# Setting the mean nearest-neighbour distance of TaNbAs2 (Imm2) through the biaxial strain in the (001) plane

Which biaxial strain in the (001) plane brings the mean nearest-neighbour distance of TaNbAs2 (Imm2) to 2.6355 Å? We accept anything within 0.0010 Å. To find out, we run optB88-vdW in SIESTA 5.4.2. Nothing between the listed points is computed. The available settings are -1, -0.5, 0, +0.5 and +1 %.

At 0 %, the first run gives 2.6422 Å.

The value came out too high. What we know is that stretching a crystal usually moves its atoms apart. So -1 % is the sensible next step. It gives 2.6333 Å.

The runs at -1 % and 0 % enclose the target. So -0.5 %, lying between them, comes next. It gives 2.6382 Å.

We have bracketed 2.6355 Å between -1 % and -0.5 %. There is no setting between these two. Neither result is close enough. The best we have is -1 %, at 2.6333 Å. Interpolating linearly, the target would sit at about -0.78 %.